### Setting the minimum direct gap of Ga4TeSe3 (P6_3mc) by strain along [1-100] under uniaxial stress

For Ga4TeSe3 (P6_3mc), we look for the strain along [1-100] under uniaxial stress that brings the minimum direct gap to 0.787 eV, to within 0.007 eV, using r2SCAN+D4 calculations in VASP 6.6.1. Structure relaxation was done separately, with rev-vdW-DF2, ahead of the calculations reported here. The available settings are limited to 0, +0.5, +1 and +1.5 %.

At 0 %, the first result is 0.873 eV.
Run one used an extreme setting, and its value was too high. That leaves settings on one side only, and +0.5 % comes next, giving 0.828 eV.
A straight line through the last two runs reaches the target at about +0.96 %. The nearest available setting is +1 %, which gives 0.783 eV.
Close enough to 0.787 eV, so no further runs are needed.